Tuning the density of Ru (hcp) by pressure

The target is a density of 12.779 g/cm³ for Ru (hcp), with a tolerance of 0.008 g/cm³. The setting varied is pressure, and each point is calculated with PBEsol in Quantum ESPRESSO 7.5. No settings other than 0, 1.5, 3 and 4.5 GPa can be run.

Starting from 0 GPa gives 12.618 g/cm³. The search moves to 1.5 GPa, because the value is too low and pressure raises the density. The result there is 12.672 g/cm³. A straight line through the last two runs reaches the target at about 4.5 GPa. The nearest available setting is 4.5 GPa, which gives 12.778 g/cm³. That matches the target of 12.779 g/cm³ within the tolerance, and the search stops here.